The task here is to find the biaxial strain in its plane at which the band gap of Li4I2O (single layer) comes to 4.49 eV, within 0.01 eV. We answer it by calculation with PW91 in FLEUR. The geometry of each crystal comes from an earlier relaxation with PBEsol, which is a different method from the one used here. Calculations are available only at the following settings: 0, +0.75, +1.5 and +2.25 %.

Starting at +2.25 %, we find 4.33 eV.

A value that is too low at the very edge of the range leaves only one side to search. Of the settings on that side, +0.75 % comes next. It gives 4.44 eV.

The last two runs, joined by a straight line, point to roughly +0.07 %. At 0 %, the nearest available setting, the result is 4.49 eV.

The target of 4.49 eV is thus met within the tolerance, and the search ends.